# The mean nearest-neighbour distance of Ge3C (P2/m) as a function of biaxial strain in the (001) plane: locating a target value

We want to find the biaxial strain in the (001) plane at which Ge3C (P2/m) has a mean nearest-neighbour distance of 2.026 Å, to within 0.001 Å. The calculations are done with PBE in the unnamed plane-wave code. No settings other than -1.2, 0, +1.2 and +2.4 % can be used for a run.

Run 1 is made at 0 %. Result: 2.035 Å.

Known from physics: stretching a crystal usually moves its atoms apart. With the current value too high, the search moves to −1.2 % and obtains 2.026 Å.

The result is within the tolerance, which completes the search. In total we made two runs.